Here we search among crystals. There are 13 crystals of space group Pm-3m to choose from. We want a maximum zone-centre phonon frequency without LO shift of 167.81 cm⁻¹ (within 10.00 cm⁻¹). Each calculation uses UPET 0.3.1 with PET-OMat-S and covers one candidate. The table below lists the bulk modulus for each candidate. These values come from earlier calculations.

```
candidate	bulk modulus (GPa)
La3CoBr3	45.0
Cr4C3N	217.4
InFe3C	131.4
CoRu3Si8	153.2
Zr3VC4	225.6
Ca3SeC	49.1
TiTa3Si4	141.4
GaFe3C	200.4
TlMo3N	222.0
YB6	169.3
Co3PbN	145.4
Al3RhN	177.4
AlFe3C	216.5
```

In earlier results for crystals of space group Pm-3m, bulk modulus and maximum zone-centre phonon frequency without LO shift mostly rise together. So we pick candidates by their bulk modulus. Our first calculation is for Co3PbN. It gives 469.73 cm⁻¹. Since the value exceeds the target, the next candidate should have a lower bulk modulus. This is Ca3SeC, at 49.1 GPa, which yields 373.88 cm⁻¹. Above the target, so the next candidate should have a lower bulk modulus. La3CoBr3, at 45.0 GPa, gives 167.67 cm⁻¹. This crystal meets the target, 167.81 cm⁻¹, and we stop after three runs.